Matching a target effective hole mass among crystals that contain zirconium

The task is to find, among 11 crystals that contain zirconium, one with an effective hole mass of 0.26 mₑ ± 0.06 mₑ. Candidates are calculated one by one with PBE in the unnamed plane-wave code. The minimum direct gap of each candidate is known from earlier calculations. The table lists it.

| candidate | structure | minimum direct gap (eV) |
|---|---|---|
| ZrHf2SnSe8 | I-42m | 0.74 |
| ZrTi3O8 | P2/m | 2.00 |
| Zr3TiSe8 | Amm2 | 0.72 |
| ZrSnPb2O6 | I4mm | 2.68 |
| ZrSi4GeN8 | Pm | 2.61 |
| Zr3Sn3N8 | Imm2 | 0.90 |
| NaScZr2O6 | Amm2 | 3.67 |
| ZrHf2SnO8 | R3m | 2.99 |
| KYZr2O6 | Amm2 | 4.16 |
| KZr2BiO6 | C2/m | 3.17 |
| ZrSiC2 | P6_3mc | 0.70 |

In crystals that contain zirconium, minimum direct gap and effective hole mass mostly rise together, according to earlier results. So a larger minimum direct gap points to a larger effective hole mass. This guides the choice.

The search starts with ZrSnPb2O6, whose effective hole mass is 0.73 mₑ. That is too high. The next candidate has a smaller minimum direct gap. It is ZrTi3O8, at 2.00 eV, and it gives 2.41 mₑ. This is a step away from the target, contrary to the rule of thumb. The minimum direct gap of ZrTi3O8 did not predict it well. The search continues. To bring the value down, the next candidate should have a smaller minimum direct gap. The choice is ZrSiC2, at 0.70 eV, which gives 0.23 mₑ. This crystal meets the target of 0.26 mₑ. The search stops here.